For LaNbO4 (I4_1/a), the task is to locate the biaxial strain in the (001) plane that gives a density of 5.685 g/cm³, with a tolerance of 0.005 g/cm³. The runs are done with r2SCAN in the unnamed plane-wave code. It is worth keeping in mind that the runs are limited to a fixed set of settings, namely 0, +0.5, +1 and +1.5 %.

We start at 0 % and obtain 5.782 g/cm³.

As stretching a crystal usually lowers its density, and the present value is too high, the search moves towards +0.5 %. With this setting we obtain 5.750 g/cm³.

A straight line through the last two runs reaches the target at about +1.52 %. The nearest setting available is +1.5 %, which gives 5.685 g/cm³.

This result is close enough to the target of 5.685 g/cm³, and the search stops after three runs.